Aim of this experiment: find, among 11 crystals that contain silicon, one with a bulk modulus of 85.42 GPa (tolerance 5.00 GPa). Method: PET-OMat-S in UPET, one candidate after the other.

Previous calculations provide the formation energy of all candidates, and we summarise them in the table that follows.

| candidate | structure | formation energy (eV/atom) |
|---|---|---|
| NiPd2PtSi2 | P3m1 | -0.546 |
| LiFe6Si3Ge | R3m | -0.289 |
| CoNi2RuSi8 | P2/m | -0.374 |
| Si7Sn3 | R3m | 0.153 |
| LiFe3Co3Si2Ge2 | R3m | -0.273 |
| Pd3Pt2RuSi3 | Pm | -0.587 |
| Ba4Si7Ge | C2 | -0.337 |
| Si5Sn2Pb | Pm | 0.203 |
| TiCoNi2Si2 | Pmc2_1 | -0.576 |
| YCd2Si2 | P-3m1 | -0.183 |
| Si5Ge | Imm2 | 0.008 |

Among crystals that contain silicon, a higher formation energy mostly goes with a lower bulk modulus, as earlier results show. We use this to choose which candidate to calculate.

We begin with LiFe6Si3Ge. Result: 164.76 GPa.

We are above the target and go to a higher formation energy: the calculation for Si7Sn3, with a formation energy of 0.153 eV/atom, yields 63.21 GPa.

From a linear estimate through the two most recent results, the target should lie at a formation energy of about 0.056 eV/atom. The next candidate is Si5Ge, with 0.008 eV/atom, and it gives 82.73 GPa.

Hence this crystal is the one we set out to find, and the search ends.